The task is to find the pressure that gives Si3Ge (P2_1/m) a lattice parameter a of 6.38 Å, to within 0.01 Å. The runs use PET-OMat-S in UPET. Calculations are available only at the following settings: 0, 1.5, 3 and 4.5 GPa.

The first run, at 0 GPa, gives 6.42 Å. The value so far is too high. Since pressure usually shortens the lattice parameters, the next run moves to 3 GPa, which gives 6.35 Å.

Drawing a straight line through the last two results puts the target near 1.7 GPa. At the nearest setting, 1.5 GPa, the result is 6.38 Å. Here the result meets the tolerance, and the search ends.